Which strain along [0001] under uniaxial stress gives Ga2SbAs (R3m) a mean nearest-neighbour distance of 2.5438 Å, to within 0.0020 Å? We find out by calculating with r2SCAN in the unnamed code. Here the calculations cover 0, +1.5, +3 and +4.5 % and no other settings.

Our first try is at +4.5 %, and it comes out at 2.5591 Å. Right now we are too high. Here the physics helps: stretching a crystal usually moves its atoms apart. That points us to +1.5 %, which gives 2.5312 Å. Fitting a straight line to the last two results, we land at roughly +2.9 %. The closest setting is +3 %, and there we get 2.5447 Å. We now hit 2.5438 Å within the tolerance, which finishes the search after three runs.